At which biaxial strain in the (001) plane does the volume per atom of In2Cd3GeO8 (Cm) reach 13.838 Å³? A deviation of 0.004 Å³ is allowed. The runs use SevenNet-0+D3(BJ) in SevenNet 0.13.0. The settings at which a calculation may be performed are restricted to -1.5, -1, -0.5 and 0 %.

Start at 0 %. The result is 13.862 Å³.

So far the result was too high. It is known that stretching a crystal usually gives it more volume. That pointed to −1 % as the next setting. The run gave 13.807 Å³.

A linear estimate from the last two runs points to about −0.44 %. The run at −0.5 % is the nearest possible. Its value is 13.838 Å³.

The target is 13.838 Å³, and this is within the tolerance. We stop here.